We search 10 crystals that contain yttrium for a maximum zone-centre phonon frequency without LO shift of 774 cm⁻¹, within 20 cm⁻¹, running PET-MAD-S 1.6+D3(BJ) in UPET 0.3.1 on a single candidate at each step.

The table below lists the known mean atomic mass for every candidate.

```
candidate	mean atomic mass (u)
YScGaN3 (Imm2)	40.9
Y4As2Se3 (P-6m2)	82.5
YIn2N3 (P-3m1)	60.1
YSc2GaN4 (R3m)	38.1
YGa2N3 (P-3m1)	45.1
Y2TeSe2 (I-4m2)	92.7
Y6AlGaN8 (C2/m)	46.4
YAl2N3 (P-3m1)	30.8
YAgS2 (P3m1)	65.2
Y2Sc3Ga2N7 (Imm2)	39.3
```

The search draws on earlier results for crystals that contain yttrium, which show that a higher mean atomic mass mostly comes with a lower maximum zone-centre phonon frequency without LO shift.

A calculation on Y2TeSe2 opens the search and returns 225 cm⁻¹.

This is too low, so the next candidate has a lower mean atomic mass: YSc2GaN4, at 38.1 u. It gives 682 cm⁻¹.

Too low, so we turn to YAl2N3, whose mean atomic mass of 30.8 u is lower. It gives 762 cm⁻¹.

This meets the target of 774 cm⁻¹, and the search stops after three runs.